### On locating a prescribed elastic constant C11 among crystals of two elements

The aim is to identify, among 12 crystals of two elements, one with an elastic constant C11 of 73.4 GPa within 10.0 GPa. The candidates are calculated one after the other with PET-OMat-S in UPET 0.3.1. The volume per atom of each candidate is known from earlier calculations and is listed in the table below.

| candidate | structure | volume per atom (Å³) |
|---|---|---|
| Fe3Si | Cu3Au type | 11.41 |
| CdAg | CsCl type | 19.52 |
| ThNi2 | P6/mmm | 18.25 |
| NiW | P4/mmm | 13.37 |
| Ca2Ge | antifluorite | 31.23 |
| Pd2Si | P6_3/mmc | 14.42 |
| Li3In | Fm-3m | 18.25 |
| MnNi4 | I4/mmm | 10.80 |
| Ti3W5 | R32 | 16.37 |
| La3Al | Cu3Au type | 30.84 |
| SiSn | wurtzite | 28.00 |
| ScIr2 | cubic Laves | 16.93 |

Earlier results for crystals of two elements show that those with a larger volume per atom mostly have a lower elastic constant C11. This is used to guide the choice of candidates.

For the first candidate, ThNi2, the calculation gives 123.5 GPa.

Since the value exceeds the target, a candidate with a larger volume per atom is chosen, namely CdAg (19.52 Å³). The calculation yields 75.0 GPa.

Since this value lies within the tolerance, the crystal is identified as the one that was sought, two runs having been made in all.